The question was which biaxial strain in the (001) plane gave ZnS (zinc blende) a minimum direct gap of 1.991 eV, within 0.010 eV. It was answered with calculations using PBEsol in Quantum ESPRESSO. The set of settings at which runs could be made was restricted to -1.2, 0, +1.2 and +2.4 %.

A first calculation was made at 0 %. The result was 2.095 eV.

As the value exceeded the target and one run could not show the direction, a second run was made at −1.2 %. It returned 2.101 eV.

Since the last change went in the wrong direction, the next run was placed at +1.2 % instead. It gave 1.994 eV.

This met the tolerance, and no further runs were needed. In total, three runs were made.

For reference, the runs described above are listed below in the order in which they were made.

| strain (%) | minimum direct gap (eV) |
|---|---|
| 0 | 2.095 |
| −1.2 | 2.101 |
| 1.2 | 1.994 |